Looking for an effective electron mass of 0.548 mₑ within 0.020 mₑ among 10 crystals that contain germanium, calculating one candidate at a time with HSE06 in VASP. From earlier calculations we already know the minimum direct gap for every candidate. Here they are:

| candidate | minimum direct gap (eV) |
|---|---|
| ZnGeP2 (I-42d) | 2.093 |
| SiGeSn2O8 (I-4m2) | 3.683 |
| MgGeSb2 (I-42d) | 0.943 |
| Hf2SiGeO8 (I-4m2) | 6.968 |
| Al2GeSe (I-42d) | 2.031 |
| GeSe2 (I-42d) | 2.828 |
| In4GeP2Te (I-42m) | 0.579 |
| GeSe2 (P4_12_12) | 2.500 |
| Si3Ge3N8 (C2) | 4.813 |
| Ge3N4 (P6_3/m) | 3.837 |

For crystals that contain germanium, past results show minimum direct gap and effective electron mass mostly rising together: a larger minimum direct gap, a larger effective electron mass. That steers the search.

1. First candidate: Ge3N4, with an effective electron mass of 0.271 mₑ.
2. Too low, so we chose Hf2SiGeO8, with a larger minimum direct gap of 6.968 eV. It gives 0.561 mₑ.

This is the crystal we were looking for, found after two runs.